## The band gap of crystals that contain indium and a search for a chosen value

In this part I wanted to find out which of 9 crystals that contain indium has a band gap of 5.426 eV, within 0.100 eV. I calculated the band gap for one candidate at a time with HISS in the unnamed code. The crystal structures used here had already been relaxed with HSE06. I started from the known mean atomic mass of the candidates, listed below.

```
candidate   structure  mean atomic mass (u)
In2O3            R-3c                 55.53
Ba2Al3InO8         P3                 42.74
Ba2GaIn3O8         P3                 58.35
ZnInAsSe          R3m                 83.52
In2GeTe         I-42d                107.47
In4AsP3          P3m1                 78.39
Ga2In2Te5S         Cm                103.91
InAg2BS4          I-4                 58.70
InHgPSe           R3m                106.34
```

My choice was guided by a trend in earlier results for crystals that contain indium: those with a higher mean atomic mass mostly have a smaller band gap.

I began the search with In4AsP3 and obtained 1.407 eV. Since the result was below the target, I moved to a lower mean atomic mass and tried In2O3 (55.53 u), which gave 3.782 eV. The value was too low. I therefore picked Ba2Al3InO8, with a lower mean atomic mass of 42.74 u, and got 5.410 eV. This crystal matches the target of 5.426 eV within the tolerance, which ended my search.